# Finding a wanted band gap among crystals that contain aluminium

The aim is to find, among 12 crystals that contain aluminium, one with a band gap of 1.48 eV ± 0.09 eV. Candidates are calculated one by one with revPBE in ABINIT. The geometries used here come from a prior PBEsol relaxation.

We already have the mean atomic mass for every candidate, as follows.

| candidate | mean atomic mass (u) |
|---|---|
| Al3AsP2 (Imm2) | 36.30 |
| TiAl2W (Pmmm) | 71.42 |
| Al2InN3 (P3m1) | 35.13 |
| TiNbAlC (P-6m2) | 44.94 |
| AlInO2 (R-3m) | 43.45 |
| Al5SbAs4 (I-4m2) | 55.64 |
| AlW2 (Fmmm) | 131.55 |
| AlC2N (Pmm2) | 16.25 |
| Al3InS6 (R3) | 38.81 |
| Sc2Al3Ga3N8 (Pm) | 30.76 |
| Y2Al3Ga3N8 (Pm) | 36.25 |
| Al2AsP (F-43m) | 39.96 |

Earlier results for crystals that contain aluminium show that those with a higher mean atomic mass mostly have a smaller band gap. This guides the choice. The first candidate is Al3InS6. Its band gap comes out at 2.29 eV. The value is above the target, so we pick a higher mean atomic mass. Al5SbAs4 has 55.64 u and gives 1.19 eV. A linear estimate from the last two results gives a mean atomic mass of about 51.20 u. The closest remaining candidate is TiNbAlC (44.94 u), which gives 0.00 eV. TiNbAlC did not follow the expected trend. Its result moved away from the target, so the mean atomic mass does not explain everything. The search continues. To bring the value up, a crystal with a lower mean atomic mass is chosen. This is Al2AsP (39.96 u), which gives 1.47 eV. That is within the tolerance, so this crystal is the one sought. The search took four runs.